Among 12 crystals that contain magnesium, we look for a maximum zone-centre phonon frequency without LO shift of 591.3 cm⁻¹ within 30.0 cm⁻¹. Candidates are run one after another with SevenNet-l3i5 in SevenNet. Earlier calculations give the bulk modulus of each candidate, listed below.

```
candidate    structure  bulk modulus (GPa)
MgSnN2            P3m1              105.88
MgSnAs2            R3m               42.74
Mg3Pb3Se2S4         Cm               47.88
Mg4Ta2O9            P3               77.74
MgGaIn2          I-4m2               39.26
Mg2ZnCuO4         P4mm              160.59
MgZn2CdSe4        Amm2               44.91
La2MgSiO6       P4/mmm              177.90
MgZnAl4O8           Cm              185.27
MgHgS2           P-4m2               46.26
MgCdS2O8          Amm2               58.18
Mg2ZnCdO4         P4mm              129.09
```

For crystals that contain magnesium, earlier results mostly pair a higher bulk modulus with a higher maximum zone-centre phonon frequency without LO shift. Candidates are picked with this in mind. The first candidate is MgSnAs2, with a maximum zone-centre phonon frequency without LO shift of 271.9 cm⁻¹. Since the result falls short, the next pick has a higher bulk modulus: MgSnN2 at 105.88 GPa, yielding 599.4 cm⁻¹. The search is therefore over: this crystal meets 591.3 cm⁻¹.